# Matching a set volume per atom within a group of crystals of space group P4/mmm

A volume per atom of 14.2 Å³, within 0.5 Å³, is sought among 14 crystals of space group P4/mmm. Candidates are calculated one after another with r2SCAN in the unnamed code. The mean atomic mass of each candidate is already known. It is listed below.

| candidate | mean atomic mass (u) |
|---|---|
| Zr3NbN4 | 52.8 |
| KScNb2O6 | 36.6 |
| TiTa2Al | 109.2 |
| VRuSi4 | 44.1 |
| Mn2PdIr | 102.1 |
| MgZnTe2 | 86.2 |
| GaAgTeSe | 96.0 |
| NaSc2AgTe3Se | 85.3 |
| KLaHf2Se6 | 100.9 |
| TiAl3Ni2 | 41.0 |
| NbMo3 | 95.2 |
| KScTi2O6 | 27.6 |
| ZnAl | 46.2 |
| CdSnS2 | 73.8 |

Earlier results for crystals of space group P4/mmm show that those with a higher mean atomic mass mostly have a larger volume per atom. This trend guided the choice of candidates.

The first calculation, for KLaHf2Se6, gives 27.8 Å³. This exceeds the target. KScTi2O6 is chosen next, since its mean atomic mass of 27.6 u is lower. The result is 11.3 Å³. A linear estimate from the last two results gives a mean atomic mass of about 40.5 u. The closest remaining crystal is TiAl3Ni2, at 41.0 u. Its result is 13.1 Å³. By a linear estimate, the target lies at a mean atomic mass of about 49.2 u. The nearest candidate left is ZnAl (46.2 u). It gives 15.8 Å³. A straight line through the two latest results points to a mean atomic mass near 43.1 u. VRuSi4 has a mean atomic mass of 44.1 u, the closest among those left. The result is 14.6 Å³. This crystal is the one sought. The search needed five runs in total.